Among 15 crystals that contain copper, we look for a mean nearest-neighbour distance of 2.5624 Å, within 0.0100 Å. Calculations with PET-OMat-S in UPET handle one candidate at a time.

The following table lists the known mean atomic mass of each candidate:

```
candidate       structure  mean atomic mass (u)
InCu2Pd2SnBi2        P3m1                123.93
Ta2Cu5Rh             Amm2                 97.82
Ti2AlCu              P4mm                 46.57
Ni3Cu               P-6m2                 59.91
ZnCu2GeS4           I-42m                 49.17
CuAg2Rh              Cmmm                 95.55
Cd2Cu3AgSn2Se8         C2                 87.03
AlGaCu2Rh2Ru2        P4mm                 78.97
CrInCoCu             P4mm                 72.32
TiCuIrW              P4mm                121.87
InCuAu2            I4/mmm                143.08
TiTaCu2            P4/mmm                 88.98
TiAlCu6              Pmm2                 57.02
Li2AlCuAs2            R3m                 42.38
Cu3Ge                Pmmn                 65.82
```

The choice of candidates draws on a trend seen in crystals that contain copper. There, a higher mean atomic mass mostly goes with a larger mean nearest-neighbour distance.

Starting with CuAg2Rh, we get 2.7470 Å. This is above the target. A candidate with a lower mean atomic mass should help, and ZnCu2GeS4 has one, at 49.17 u. Its result is 2.2989 Å. The last two results define a straight line. It reaches the target at a mean atomic mass of roughly 76.44 u. AlGaCu2Rh2Ru2, at 78.97 u, is the nearest candidate left, and it gives 2.5728 Å. By a linear estimate, the target sits at a mean atomic mass of about 77.84 u. The best match left is CrInCoCu, whose mean atomic mass is 72.32 u. The calculation gives 2.5679 Å. This crystal matches 2.5624 Å closely enough. The search is over.